This memo tracks a search: for ZnCdHgS3 (P3m1), what biaxial strain in the (0001) plane brings the strain normal to the plane to −0.866 % within 0.200 %? Each run uses Stillinger-Weber in LAMMPS. The settings available for runs are -2, -1, +1 and +2 %, and only those.

At +2 %, the first result is −1.604 %. So far the result is too low. We know that a crystal that is stretched in a plane usually gets thinner across it, so that points to −1 % as the next setting. It gives 0.801 %.

The straight line through the two most recent runs hits the target around +1.1 %. At +1 %, the nearest available setting, we get −0.807 %. Good enough: it is inside the tolerance band around −0.866 %, so no further runs are needed.